Which of 13 crystals that contain oxygen has a volume per atom of 19.307 Å³, within 0.300 Å³? To find out, the volume per atom is calculated with MACE-MPA-0+D3(BJ) in MACE, one candidate at a time. What is known beforehand is the mean atomic mass of each crystal, listed in the table below.

```
candidate   structure  mean atomic mass (u)
YTaO4            C2/m                    56
Sr2ZrTiO6       Fm-3m                    41
CdPb3O4          P4mm                   100
Al3In3WO12         R3                    42
CaZrO3         I4/mcm                    36
YGaCO          P6_3mc                    47
Sr3Hf2O7       I4/mmm                    61
NbBiO4           P2/c                    61
Sb2S2O         P4/nmm                    65
BaSrTi2O6          Cm                    42
BaSr2Ti3O9     P4/mmm                    40
La2O3           P-3m1                    65
La3NbO7          Pnma                    57
```

Earlier results for crystals that contain oxygen offer a useful guide: among them, a higher mean atomic mass mostly goes with a larger volume per atom. That pattern shapes the choice of which candidate to try.

To start with, YGaCO is calculated and gives 13.400 Å³. Being too low, the result points towards a higher mean atomic mass, so CdPb3O4 is tried next. Its mean atomic mass is 100 u, and it yields 19.225 Å³. This is within the tolerance of the target value, so this crystal is the answer.